At which pressure does the minimum direct gap of Si5Ge (P3m1) come to 1.879 eV, within 0.009 eV? This is answered by HSE06@PBE calculations carried out in GPAW 26.7.0. Prior to these calculations, the structures had been relaxed with PBE. Runs are restricted to 0, 1, 2, 3 and 4 GPa, and no other settings can be used.

The calculation at 4 GPa yields 2.003 eV. The opening run at the outermost setting gave too high a value. The search was accordingly continued on the only side left, with 3 GPa, for which 1.963 eV was obtained. Linear estimation from the last two runs gives about 0.9 GPa. The run is made at 1 GPa, the closest available, with the result 1.878 eV. This is within the tolerance, and the search ends.